This section finds, by PBE+D3(BJ) calculations in VASP, the strain along [0001] under uniaxial stress at which the electronic permittivity of MoSe2 (P6_3/mmc) comes within 0.04 of 14.10. Calculations are available only at -1, 0, +1 and +2 %.

An initial calculation at 0 % gives 14.37.

The result lies above the target. To find out which way the value moves, a run at +1 % is made, giving 14.10. This meets the target within the tolerance. No further runs were made.